At which biaxial strain in the (010) plane does Mn5Pd3Pt2 (P2/m) have a volume per atom of 15.35 Å³? Tolerance 0.02 Å³. Runs use SevenNet-0 in SevenNet 0.13.0. The available settings are 0, +1.2, +2.4 and +3.6 %. Nothing in between can be run.

First calculation at 0 % gives 15.23 Å³. So far the value is too low. We know that stretching a crystal usually gives it more volume. That points to +2.4 %, which gives 15.47 Å³.

By a straight line through the last two points, the target lies at about +1.2 %. The run at +1.2 %, the closest setting available, gives 15.34 Å³. Close enough to 15.35 Å³. Search done after three runs.